## Screening crystals of space group I4mm that contain sulfur for a target effective electron mass

Which of 12 crystals of space group I4mm that contain sulfur has an effective electron mass within 0.01 mₑ of 0.28 mₑ? Candidates are calculated one by one with PBEsol in VASP. The band gap of each candidate is known from earlier calculations and is listed below.

| candidate | band gap (eV) |
|---|---|
| Ba4BiPS | 0.49 |
| Ba2Ca2BiAsS | 0.39 |
| Mg5TeSe2S2 | 1.26 |
| Ba2Ca2BiSbS | 0.44 |
| BaCa2PbBiSbS | 0.32 |
| Th4SeS3O4 | 0.82 |
| Mg4PbSe2S3 | 0.98 |
| K4Li4SeS3 | 2.97 |
| Th4Se3SO4 | 0.67 |
| Ba2Ca2BiPS | 0.32 |
| MgSnPb3S5 | 0.38 |
| Ba2SrSc2S6 | 0.96 |

For crystals of space group I4mm that contain sulfur, earlier results link a larger band gap with a larger effective electron mass in most cases. Candidates are picked on that basis.

1. The search starts with Mg5TeSe2S2, which gives 0.37 mₑ.
2. Above target. Next is Ba2SrSc2S6, chosen for its smaller band gap (0.96 eV), with the result 0.92 mₑ.
3. Contrary to the expected trend, Ba2SrSc2S6 moved the value away from the target. The band gap is therefore not the only factor, and the search goes on. Since the value is above the target, a crystal with a smaller band gap is chosen next. This is BaCa2PbBiSbS (0.32 eV), which gives 0.28 mₑ.

This crystal meets the target, which ends the search.